## Adjusting share of Se replaced by S to reach a target effective electron mass in CsYHgSe3 (Cmcm)

Target for this search: an effective electron mass of 0.213 mₑ for CsYHgSe3 (Cmcm), within 0.005 mₑ, set by choosing the share of Se replaced by S. The runs are done with PBEsol in VASP. The available settings are 0, 16.7, 50, 83.3 and 100 %, and runs at settings in between are not possible.

The search begins at 50 %, which gives 0.247 mₑ. Next comes 83.3 %, because the value is too high and one run alone does not tell which way to go. This gives 0.283 mₑ. Following a linear estimate from the last two results, the target lies near 19 %, so the next run is at 16.7 %. It gives 0.232 mₑ. Next comes 0 %, further along the same direction, because the last step was too small. The result is 0.213 mₑ. The search is complete after four runs, since the value meets the tolerance.